The search covers 10 crystals of four elements. Maximum zone-centre phonon frequency without LO shift is calculated successively with SevenNet-0 in SevenNet 0.13.0 until a value within 30 cm⁻¹ of 218 cm⁻¹ is found. The volume per atom of each candidate is known from earlier calculations:

```
candidate   structure  volume per atom (Å³)
CoPdW8Si2        P422                 14.86
ZrSi5Ge3C3       P3m1                 16.35
HfNb2GeO8          Cm                 15.03
SrCaCdPt2        Imm2                 24.27
ScTaGa2As2       F222                 17.16
KCaLuH6         P-6m2                 12.01
Mg3Zn4CdO8         Pm                 12.84
BaMnBiP        I4/mmm                 27.79
ZrGe2SnO6        I4mm                 13.94
HfTiPb2Se6       Pmm2                 29.63
```

Among crystals of four elements, a larger volume per atom has mostly gone with a lower maximum zone-centre phonon frequency without LO shift in earlier results, and the search uses this.

For HfNb2GeO8, the first candidate, the calculation gives 859 cm⁻¹. Above target. A candidate with a larger volume per atom is taken: BaMnBiP, volume per atom = 27.79 Å³, giving 232 cm⁻¹. The crystal sought has been found, after two runs.